# Screening of crystals of space group P3m1 for a target effective hole mass

Question: which of 15 crystals of space group P3m1 has an effective hole mass of 0.655 mₑ, within 0.030 mₑ? The effective hole mass is calculated with r2SCAN in VASP 6.6.1, one candidate at a time. Values of the band gap from earlier calculations are given for each candidate in the table below.

| candidate | band gap (eV) |
|---|---|
| MgZn2BeTe4 | 2.2 |
| ZnHg2S3 | 0.4 |
| SiGeSn4O8 | 1.4 |
| Ga2BSbAs2 | 1.0 |
| Zn5PbS6 | 0.7 |
| ZnSe | 1.9 |
| Sc3Al2BN6 | 3.1 |
| Mg3HgTe2S2 | 1.0 |
| MgPbS2 | 1.4 |
| Zr2HfPb3O9 | 3.5 |
| AlIn5As2P4 | 0.9 |
| GaIn5As3P3 | 0.4 |
| Mg3ZnS4 | 3.3 |
| Al2In3BN6 | 1.0 |
| Cd8Te3Se4S | 0.8 |

The selection uses a trend seen in earlier results for crystals of space group P3m1: a larger band gap mostly comes with a larger effective hole mass.

Cd8Te3Se4S is taken first. Result: 0.270 mₑ.

This is too low, so a crystal with a larger band gap is next: ZnSe, with a band gap of 1.9 eV. It gives 0.291 mₑ.

Too low. Moving to a larger band gap, Mg3ZnS4 (3.3 eV) is calculated next and gives 0.650 mₑ.

This meets the target within the tolerance, and the search among the crystals ends here.